Our task is to find, among 14 crystals of space group R3, a crystal with a density of 8.17 g/cm³, within 0.20 g/cm³. Each candidate gets its own PBEsol calculation in GPAW. For each candidate, the mean atomic mass is already known. Here it is:

| candidate | mean atomic mass (u) |
|---|---|
| TiRuBi2O6 | 66.3 |
| Sr3Ga3Si2GeH3 | 50.3 |
| AlGa2InSe6 | 75.5 |
| NiPbBi2O6 | 78.0 |
| Mg2HfSnO6 | 44.2 |
| Ir4SiGe3 | 126.9 |
| Ni3PtSi4 | 60.4 |
| ScBN2 | 20.9 |
| FeRuBi2O6 | 67.1 |
| VAl2BiO6 | 41.0 |
| Na2HfMoO6 | 41.6 |
| Fe4Si3Ge | 47.5 |
| NaZr2BiO6 | 51.0 |
| AlBi3O6 | 75.0 |

We lean on a trend from earlier results. In crystals of space group R3, the ones with a higher mean atomic mass mostly show a higher density, and that tells us where to look.

We begin with NaZr2BiO6 and get 6.31 g/cm³.

Too low. We move to a higher mean atomic mass and take TiRuBi2O6, whose mean atomic mass is 66.3 u. It gives 9.29 g/cm³.

Fitting a straight line to the last two results, we land at a mean atomic mass of roughly 60.5 u. Among those left, Ni3PtSi4 is closest with 60.4 u, and it gives 8.31 g/cm³.

So this is the crystal we are looking for, and we stop after three runs.